Locating a wanted formation energy among crystals of four elements

One candidate at a time, calculations with PBEsol in GPAW 26.7.0 determine the formation energy until one of 12 crystals of four elements gives -2.2522 eV/atom within 0.1000 eV/atom. The following table lists the mean atomic mass of each candidate, which is already known.

| candidate | structure | mean atomic mass (u) |
|---|---|---|
| La3AlFe2O9 | Cmmm | 46.63 |
| La2ScAlO6 | R-3 | 44.58 |
| Al3InSb3As | R3m | 79.50 |
| Li2CrGeS6 | R3 | 33.09 |
| Sr2HfSnO6 | P4/mcc | 56.84 |
| Sc2TiN2O2 | P-6m2 | 28.26 |
| WSnTeSe3 | C2/m | 111.18 |
| TiWSeS | P3m1 | 85.68 |
| RbLiCuBr4 | I-4m2 | 67.94 |
| HfAlCoRh | P4mm | 91.83 |
| YTaW2Mo2 | Imm2 | 138.24 |
| NaLiGa2Te4 | P-42_1m | 84.97 |

The search relies on a trend from earlier results for crystals of four elements: where the mean atomic mass is higher, the formation energy is mostly higher as well.

The first result, for YTaW2Mo2, is 0.0980 eV/atom. That is too high, so the next candidate has a lower mean atomic mass: Al3InSb3As, with a mean atomic mass of 79.50 u. It gives -0.1543 eV/atom. Since the value lies above the target, the search picks Sc2TiN2O2, whose mean atomic mass of 28.26 u is lower. It gives -2.2441 eV/atom. The crystal therefore fits the target, which ends the search.